## Locating a prescribed band gap within crystals of space group P6_3mc

Among 10 crystals of space group P6_3mc, the search looks for a band gap of 1.7 eV, allowing 0.1 eV. Each candidate is calculated separately with G0W0@PBE in VASP 6.6.1. The geometries had been relaxed with PBE+D3(BJ) before the present calculations. The candidates and their known mean atomic masses:

```
candidate  mean atomic mass (u)
MoTeSe                   100.84
Ga2SeS                    62.62
SnO2                      50.24
In2SeS                    85.17
WTeS                     114.50
BiTeF                    118.53
HgPbTeSe                 153.59
MoTeS                     85.20
WTeSe                    130.14
GaN                       41.87
```

The choice of the next candidate follows a trend from earlier results for crystals of space group P6_3mc: where the mean atomic mass is higher, the band gap is mostly smaller. Run 1: MoTeSe, with a band gap of 0.8 eV. Below target, so the next candidate is SnO2, with a lower mean atomic mass of 50.24 u. It gives 2.8 eV. By a linear estimate, the target corresponds to a mean atomic mass of about 78.07 u. Among the remaining crystals, In2SeS at 85.17 u is closest. It gives 1.2 eV. Since the value is below the target, the search moves to a lower mean atomic mass. Ga2SeS, at 62.62 u, yields 2.1 eV. After four runs, the search stops without a result. The target was 1.7 eV. The results and the search rule place the mean atomic mass of the wanted crystal between 62.62 u and 85.17 u, and none of the remaining candidates has a mean atomic mass in this interval. The nearest value came from Ga2SeS, at 2.1 eV.